At which biaxial strain in the (11-20) plane does the density of Si2GeC3 (P6_3mc) reach 4.24 g/cm³, within 0.01 g/cm³? Calculations with MACE-MPA-0 in MACE 0.3.16 answer this. Calculations are available only at -2.4, -1.6, -0.8 and 0 %.

The first result, at 0 %, is 4.10 g/cm³.

So far the result is too low, and stretching a crystal usually lowers its density. The search therefore continues with -1.6 %, giving 4.20 g/cm³.

By a straight line through the last two points the target lies at about -2.24 %. The run at -2.4 %, nearest to it, gives 4.25 g/cm³.

The search therefore ends, since the result is within the tolerance.